## The volume per atom of C (diamond) as a function of pressure

Using r2SCAN in the unnamed code, we search for the pressure that gives C (diamond) a volume per atom of 5.44 Å³, within a tolerance of 0.03 Å³. Keep in mind that the runs are limited to -2, -1, 0, 1.8, 4.2, 5, 9, 10, 18, 30, 45 and 60 GPa.

We start at −1 GPa and get 5.65 Å³. We are too high at the moment. Recall that pressure lowers the volume per atom. Following that, we try 1.8 GPa next, which gives 5.62 Å³. Drawing a straight line through the last two results, we expect the target at about 18.60 GPa. At 18 GPa, the nearest setting we can use, the result is 5.43 Å³. That is within the tolerance, so the search ends here after three runs.